### Search over pressure for a target band gap of AlN (rock salt)

It is to be determined at which pressure the band gap of AlN (rock salt) is 6.92 eV, with a tolerance of 0.01 eV. PBE0+D3(BJ) calculations in the unnamed plane-wave code are used for this. The crystal structures had been relaxed with PBEsol before these calculations were made. The runs are limited to 0, 1.5, 3 and 6 GPa, and no other settings can be calculated.

A first run was made at 0 GPa, giving 6.80 eV. As the value from the first run, made at the edge of the available settings, was too low, only settings on one side are left to be considered. The run with 3 GPa gives 6.92 eV. The value is accepted, since it falls within the tolerance of the target. The search ends after two runs.